Isotropic strain as a handle on the band gap of BN (wurtzite)

Task: find the isotropic strain at which the band gap of BN (wurtzite) reaches 5.04 eV, within 0.01 eV. Each trial is an LDA calculation in the unnamed code. The settings that can be run are 0, +0.6, +1.2, +1.8, +2.4 and +3 %, and nothing in between.

The search begins at +0.6 %, which gives 4.97 eV. At this point the result is too low, but one run cannot show the direction. A second run at +2.4 % yields 5.07 eV. From a linear estimate based on the last two runs, the target lies near +1.86 %. The closest setting we can use is +1.8 %, giving 5.04 eV. The target of 5.04 eV is now met within the tolerance, and the search is complete.